Problem: for LaLuO3 (P-3m1), which pressure brings the mean nearest-neighbour distance to 2.3169 Å within 0.0020 Å? Each trial is a PBE calculation in VASP 6.6.1. The search is restricted to 0, 1.5, 3 and 6 GPa, since no other settings can be run.

A first run at 3 GPa yields 2.3095 Å. Because pressure usually brings the atoms closer together, a result that is too low calls for 1.5 GPa next. It gives 2.3173 Å. Close enough to 2.3169 Å, within the tolerance. Done. An interpolation between the runs gives about 1.58 GPa for exactly 2.3169 Å.